**Finding the biaxial strain in the (010) plane that gives Mg3AsP (Pmm2) the wanted strain normal to the plane**

I looked for the biaxial strain in the (010) plane at which Mg3AsP (Pmm2) has a strain normal to the plane of −1.600 %, within 0.200 %. The runs used LDA in SIESTA. The calculations can only be done at -3, -1.5, +1.5 and +3 %, so those are the values to pick from.

The starting point was +1.5 %, which gave −0.808 %.

The value is too high. From physics, a crystal that is stretched in a plane usually gets thinner across it. So the next run uses +3 %. The result is −1.566 %. This lies within the tolerance of the target. The search took two runs.